Finding the pressure that gives Ba2CuAuAs2 (P-6m2) a target lattice parameter a

The aim of this search is to find the pressure at which the lattice parameter a of Ba2CuAuAs2 (P-6m2) reaches 4.3867 Å, within 0.0060 Å. The question is answered with r2SCAN calculations in GPAW. Runs can be carried out only at 0, 2, 4, 6 and 8 GPa, so the answer has to be found among these settings.

The first calculation, at 0 GPa, gives 4.4891 Å. So far the value is too high. Since pressure usually shortens the lattice parameters, the next setting should lie on the side that corrects this, and 2 GPa was chosen. It gave 4.4506 Å.

Drawing a straight line through the last two runs places the target near 5.3 GPa. The closest setting that can be used is 6 GPa, and there the result is 4.3888 Å. This is close enough to the target to end the search, which took three runs in total.